We look among 12 crystals of space group Cmmm for one whose Fermi velocity is 6.119 ×10⁵ m/s, to within 0.100 ×10⁵ m/s. Each candidate is calculated separately with TPSS in VASP. Structure relaxation was done separately, with PBEsol. The table lists the known mean atomic mass of each candidate.

```
candidate,mean atomic mass (u)
MnCu3,61.39
FePt3,160.27
Ti2SnO,57.61
Fe2CoPd,69.26
Ti2SiO,34.95
WMo,139.90
CrW,117.92
Fe2CoPt,91.43
Fe2CoNi,57.33
TaW,182.39
Fe2CoCu,58.54
Ti2GeO,46.09
```

In earlier results for crystals of space group Cmmm, mean atomic mass and Fermi velocity mostly rise together: a higher mean atomic mass, a higher Fermi velocity. That tells us where to look.

Fe2CoPt first. Its Fermi velocity is 3.121 ×10⁵ m/s. The result is below the target, so we move to a higher mean atomic mass. TaW has 182.39 u and gives 6.649 ×10⁵ m/s. A linear estimate puts the required mean atomic mass at about 168.73 u. Among the remaining crystals FePt3, at 160.27 u, is nearest. Its result is 3.881 ×10⁵ m/s. So this is where the search stops. Going by the results so far and the rule we used to pick candidates, the crystal we want should have a mean atomic mass between 160.27 u and 182.39 u. None of the untried candidates falls in that range. The closest we got was TaW's, at 6.649 ×10⁵ m/s.